For ScVO4 (I4_1/a), which thickness of a film with (001) faces gives a minimum direct gap of 4.10 eV, within 0.01 eV? Each run is an HSE06 calculation in the unnamed code. The set of possible settings is fixed. It consists of 5.3, 7.9, 10.6 and 13.2 Å.

Start at 7.9 Å. Result: 4.14 eV.

This is too high. One run does not show the direction. A second run at 13.2 Å gives 4.10 eV.

That meets the tolerance, and the search stops after two runs.